## A search over the strain along [111] under uniaxial stress for a wanted volume per atom of Ba2ZrSnO6 (Fm-3m)

The question here is which strain along [111] under uniaxial stress gives Ba2ZrSnO6 (Fm-3m) a volume per atom of 14.79 Å³, to within 0.01 Å³. Calculations with PBE, run in Quantum ESPRESSO, are used to answer it. We can perform runs at -1.5, -0.75, 0, +0.75 and +1.5 %, but at no other settings.

A first calculation at -1.5 % returns 14.74 Å³. The value so far is too low. Since stretching a crystal usually gives it more volume, the next run moves to -0.75 %, which gives 14.79 Å³. The result lies close enough to the target of 14.79 Å³, and the search stops after two runs.